### Finding the pressure that gives NaAuTe4 (P2/c) a chosen mean nearest-neighbour distance

At which pressure does the mean nearest-neighbour distance of NaAuTe4 (P2/c) reach 2.715 Å, within 0.003 Å? Calculations with PBE in VASP answer this. Calculations are available only at 0, 2, 4 and 8 GPa.

The search starts at 0 GPa, which gives 2.774 Å. 4 GPa comes next and gives 2.734 Å. It was chosen because the value so far is too high and pressure usually brings the atoms closer together.

Continuing in the same direction, a run at 8 GPa gives 2.713 Å. That lies close enough to the target of 2.715 Å, and the search stops here.

For reference, the runs are listed below in the order they were made.

\begin{tabular}{lr}
\hline
pressure (GPa) & mean nearest-neighbour distance (Å) \\
\hline
0 & 2.774 \\
4 & 2.734 \\
8 & 2.713 \\
\hline
\end{tabular}